### Search for an effective electron mass target among crystals that contain lanthanum

The task is to find, among 10 crystals that contain lanthanum, one with an effective electron mass within 0.1 mₑ of 1.1 mₑ. Each candidate requires a separate PBE calculation in Quantum ESPRESSO. The band gap of each candidate is known from earlier calculations and is listed below.

\begin{tabular}{lrr}
\hline
candidate & structure & band gap (eV) \\
\hline
LaHO & Fddd & 2.2 \\
LaAsO4 & Cmc2\_1 & 1.9 \\
CsLaNb2O7 & P4/mmm & 1.6 \\
LaNbPb2O6 & C2/m & 2.0 \\
La2MgTiO6 & P2\_1/c & 3.3 \\
LaNbPb2O6 & Pmm2 & 2.0 \\
La2LuTaO7 & Cmmm & 3.1 \\
LaAl2BiO6 & I-42m & 2.6 \\
RbSrLaTeO6 & F-43m & 2.9 \\
LaGa2BO6 & R32 & 1.2 \\
\hline
\end{tabular}

For crystals that contain lanthanum, earlier results indicate that the effective electron mass is mostly larger where the band gap is larger. The search uses this as a guide.

Run 1: LaNbPb2O6 (C2/m), 0.4 mₑ.

Since the value lies below the target, La2LuTaO7 is chosen for its larger band gap of 3.1 eV. It yields 0.6 mₑ.

The value is below the target, which calls for a larger band gap. La2MgTiO6, at 3.3 eV, gives 2.3 mₑ.

Search for 1.1 mₑ: closed without a match. The band gap sought lies between 3.1 eV and 3.3 eV, as inferred from the results so far and from the search rule. No remaining candidate lies in that interval. Best result: 0.6 mₑ, for La2LuTaO7.